The question is at which thickness of a film with (100) faces the mean nearest-neighbour distance of PdPtAs4 (P-1) reaches 2.4295 Å, within 0.0010 Å. We answer it with PBEsol calculations in VASP 6.6.1. Keep in mind that the calculations are available at 4.2, 8.4, 12.6 and 16.7 Å and at no other settings.

A first calculation at 16.7 Å returns 2.4238 Å.
Starting from an extreme setting, the first result was too low. Settings on that side are exhausted by definition, so we move inward to 12.6 Å. The result there is 2.4265 Å.
The last step went the right way but not far enough. Going further, to 8.4 Å, gives 2.4294 Å.
That result is close enough to the target, and the search ends.